Which biaxial strain in the (001) plane brings the volume per atom of CaPd2Ge2 (I4/mmm) to its target value

We have been determining, by calculation with PBE in GPAW 26.7.0, which biaxial strain in the (001) plane gives CaPd2Ge2 (I4/mmm) a volume per atom of 19.53 Å³ to within 0.03 Å³. Only the settings -1.5, 0, +1.5 and +3 % were available for runs, and no values between them have been computed.

A first run at 0 % yielded 19.30 Å³.

Since stretching a crystal usually gives it more volume, and the value found so far was too low, the search shifted to +1.5 %, where the result was 19.53 Å³.

That is close enough to the target of 19.53 Å³, and no further runs were needed.